**Volume per atom of ZrPtGe (half-Heusler) as a function of biaxial strain in the (111) plane**

The task is to find the biaxial strain in the (111) plane at which ZrPtGe (half-Heusler) has a volume per atom of 20.05 Å³, within 0.05 Å³. The runs use PBE in GPAW 26.7.0. Runs can be made only at -2, -1, 0, +1 and +2 %. Settings in between cannot be run.

Start at +2 %. Result: 20.31 Å³. Because stretching a crystal usually gives it more volume and the current value is too high, the next setting to try is +1 %. This yields 20.07 Å³. This lies within the tolerance. The search ends.